# The Fermi velocity of Cd (hcp) as a function of pressure

The aim was to find the pressure at which Cd (hcp) has a Fermi velocity of 13.7 ×10⁵ m/s, to within 0.1 ×10⁵ m/s, using PBEsol calculations in VASP 6.6.1. The available runs are restricted to 0, 2, 4 and 8 GPa, and intermediate settings were not computed.

A first calculation at 4 GPa yields 14.3 ×10⁵ m/s. This is too high, and since one run does not show which way to go, we made a second run at 2 GPa, which gives 14.0 ×10⁵ m/s. A straight line through the last two runs reaches the target at about 0.0 GPa. The nearest available setting is 0 GPa, which gives 13.7 ×10⁵ m/s. The target, 13.7 ×10⁵ m/s, is thus reached within the tolerance after three runs, and the search ends.